**Finding a crystal with a set minimum direct gap among crystals of space group P6_3mc**

For 10 crystals of space group P6_3mc, HSE06 calculations in the unnamed code determine the minimum direct gap one crystal at a time until one matches 0.90 eV within 0.09 eV. The following table lists the mean nearest-neighbour distance for each candidate, taken from earlier calculations.

| candidate | mean nearest-neighbour distance (Å) |
|---|---|
| YInCO | 2.2175 |
| ZnS | 2.3489 |
| SrNiO3 | 1.9969 |
| YScCO | 2.1603 |
| SiGe | 2.4004 |
| SiSn | 2.5984 |
| YGaCO | 2.0548 |
| YAlCO | 1.9955 |
| SiC | 1.8818 |
| ZnTe | 2.6602 |

The search draws on a trend from earlier results: crystals of space group P6_3mc with a larger mean nearest-neighbour distance mostly have a smaller minimum direct gap. YScCO comes first and gives a minimum direct gap of 2.16 eV. To bring the value down, the next candidate is SiGe, with a larger mean nearest-neighbour distance of 2.4004 Å. It gives 1.35 eV. A straight line through the last two results puts the target at a mean nearest-neighbour distance of about 2.5338 Å. Among the remaining candidates, SiSn comes nearest (2.5984 Å), and it gives 0.94 eV. This crystal reaches the target of 0.90 eV within the tolerance, and the search stops.